Selecting crystals of space group R32 by band gap

Target: a band gap of 2.21 eV (within 0.20 eV) among 12 crystals of space group R32. Candidates are calculated one at a time with PBEsol using Quantum ESPRESSO. Structures used here come from an earlier relaxation with PBE. Each candidate with its known mean atomic mass:

<table>
<tr><th>candidate</th><th>mean atomic mass (u)</th></tr>
<tr><td>GeO2</td><td>35</td></tr>
<tr><td>CO2</td><td>15</td></tr>
<tr><td>ScAlO3</td><td>24</td></tr>
<tr><td>SrTiAl2O6</td><td>29</td></tr>
<tr><td>SrAl2PbO6</td><td>44</td></tr>
<tr><td>MgZrAl2O6</td><td>27</td></tr>
<tr><td>CaSc2NbO6</td><td>32</td></tr>
<tr><td>SrZrAl2O6</td><td>33</td></tr>
<tr><td>ScIn3O6</td><td>49</td></tr>
<tr><td>SrHfAl2O6</td><td>42</td></tr>
<tr><td>ZrAl2PbO6</td><td>45</td></tr>
<tr><td>LaGa3B4O12</td><td>29</td></tr>
</table>

Within crystals of space group R32, earlier data link a higher mean atomic mass with a smaller band gap in most cases. This guides the choice, and the rule is not applied beyond crystals of space group R32.

Starting with SrHfAl2O6, the calculated band gap is 3.71 eV. The result exceeds the target. Next is ScIn3O6, whose mean atomic mass is higher at 49 u, and it gives 1.89 eV. By linear estimate from the last two results, the target lies near a mean atomic mass of 48 u. The closest remaining candidate, ZrAl2PbO6 at 45 u, gives 2.20 eV. ZrAl2PbO6 comes out at 2.20 eV, within tolerance, and the search ends after three runs.